At which biaxial strain in the (001) plane does the density of AlGaO3 (Cm) come to 4.76 g/cm³? We accept results within 0.01 g/cm³. The calculations use PBEsol in the unnamed plane-wave code. The runs are limited to -0.75, 0, +0.75 and +1.5 %.

At 0 %, the first run gives 4.81 g/cm³. It is known that stretching a crystal usually lowers its density. The current value is too high, so the next setting was +0.75 %. This run gave 4.76 g/cm³. That is close enough to the target of 4.76 g/cm³. The search stops here.